Calculations with PBE in the unnamed plane-wave code are used to find the share of Si replaced by Sn at which the shear modulus of Si3Ge3N8 (R-3m) equals 125.8 GPa to within 5.0 GPa. Runs can only be made at the following settings: 0, 33.3, 66.7 and 100 %.

Run 1 at 33.3 %: 167.9 GPa. This is too high, and the direction is not yet known. A second run at 66.7 % gives 125.4 GPa. That meets the target of 125.8 GPa within the set tolerance, so no further runs are needed.